This search aimed to find the share of Ca replaced by Mg that brings the lattice parameter a of CaNiH3 (cubic perovskite) to 3.4755 Å, within 0.0080 Å. All runs used PBEsol in VASP 6.6.1. Only the settings 0, 33.3, 66.7 and 100 % were available for the runs.

A first run was made at 66.7 % and gave 3.3675 Å. Because the value was too low and one run gave no direction, we made a second run at 100 %. It came out at 3.3109 Å. The last two runs, joined by a straight line, pointed to about 3 %. The next run was at 0 %, the nearest available setting, and gave 3.4802 Å. That met the target: 0 %, with 3.4802 Å, after three runs.

For reference, all runs are given below in the order in which they were performed.

```json
[
  {"share replaced (%)": 66.7, "a (Å)": 3.3675},
  {"share replaced (%)": 100, "a (Å)": 3.3109},
  {"share replaced (%)": 0, "a (Å)": 3.4802}
]
```